## Searching among crystals of three elements for a target maximum zone-centre phonon frequency without LO shift

We search among 11 crystals of three elements for a crystal with a maximum zone-centre phonon frequency without LO shift of 394.42 cm⁻¹, within 20.00 cm⁻¹. We calculate the maximum zone-centre phonon frequency without LO shift for one candidate at a time with PET-OMAD-S in UPET 0.3.1.

The following table collects the bulk modulus of each candidate as obtained in earlier calculations.

| candidate | bulk modulus (GPa) |
|---|---|
| Zn3BeS4 (P3m1) | 79.2 |
| Mo6SnPb (Pm-3) | 220.4 |
| ZnHgSe2 (P3m1) | 55.0 |
| Ge3SnS4 (Cmmm) | 66.2 |
| HfWSi (Ima2) | 187.6 |
| AlInS2 (C2/c) | 24.4 |
| ZrHf2C3 (P-3m1) | 224.5 |
| TaNbB2 (P4/mmm) | 234.1 |
| MoSiO4 (Cmmm) | 276.1 |
| Al4CuRu (I422) | 98.2 |
| YSc5N6 (P-3m1) | 194.8 |

The choice follows a trend from earlier results: among crystals of three elements, a higher bulk modulus mostly comes with a higher maximum zone-centre phonon frequency without LO shift.

The search begins with TaNbB2, which yields 619.21 cm⁻¹.

This is too high, so we turn to a crystal with a lower bulk modulus: Al4CuRu, with a bulk modulus of 98.2 GPa, gives 364.44 cm⁻¹.

The result lies below the target, which points to HfWSi with its higher bulk modulus of 187.6 GPa. It yields 401.57 cm⁻¹.

This crystal fulfils the criterion, which concludes the search.